The question here is which of 12 crystals of space group Pmmm has a density of 20.3 g/cm³, within 0.2 g/cm³. The density is calculated one candidate at a time with PBE in the unnamed plane-wave code. The following table gives the mean atomic mass of all candidates, which is known beforehand.

| candidate | mean atomic mass (u) |
|---|---|
| P | 31.0 |
| MnO | 35.5 |
| Ge5Sn | 80.3 |
| Zr2Pd2Se | 94.9 |
| WSi2C3 | 46.0 |
| GaPt12Os3 | 186.3 |
| InH3 | 29.5 |
| Si3Se2 | 48.4 |
| Si2O | 24.1 |
| MgCd5O6 | 56.9 |
| I | 126.9 |
| Ti2H | 32.2 |

Previous results for crystals of space group Pmmm indicate that the density is mostly higher where the mean atomic mass is higher. This relation guided the search.

1. The search starts with P, which gives 3.2 g/cm³.
2. The value is too low. The next choice is therefore GaPt12Os3, which has a higher mean atomic mass of 186.3 u, and its result is 20.2 g/cm³.

This is within the tolerance of the target, so this crystal is the one that was looked for.